The task is to find, among 11 sheets that contain bismuth, a crystal with an electron affinity of 4.301 eV, to within 0.030 eV. Each candidate is calculated separately with PBE in SIESTA. Before we begin, it helps to see what is known. Earlier calculations give the following band gaps for the candidates.

| candidate | band gap (eV) |
|---|---|
| BiSBr | 1.63 |
| SrBi2O4 | 2.58 |
| Bi2Te2Se | 0.95 |
| Bi2Te3 | 0.99 |
| BiSbBr6 | 2.56 |
| Bi2TeSe2 | 1.10 |
| ScBiSb2Te4Se2 | 0.96 |
| Bi6Te6Se2S | 0.95 |
| MnBi2Se4 | 0.75 |
| BiSbSe3 | 0.66 |
| Bi2Se3 | 0.93 |

Earlier results for sheets that contain bismuth show that those with a larger band gap mostly have a smaller electron affinity. We use this to guide the choice. The first candidate is Bi2Te2Se, which gives 4.519 eV. The value is above the target. We therefore choose Bi2TeSe2, which has a larger band gap of 1.10 eV, and obtain 4.871 eV. For Bi2TeSe2 the value went the wrong way, although the rule of thumb said otherwise. The band gap alone does not decide the outcome, and we continue. We are above the target, so the next crystal should have a larger band gap. BiSBr fits, with 1.63 eV, and gives 4.946 eV. The result for BiSBr moved away from the target, against the rule of thumb. So the band gap is not all that matters. The search goes on. We are above the target, so the next crystal should have a larger band gap. BiSbBr6 fits, with 2.56 eV, and gives 4.297 eV. This is within the tolerance of the target, so this crystal is the one we were looking for.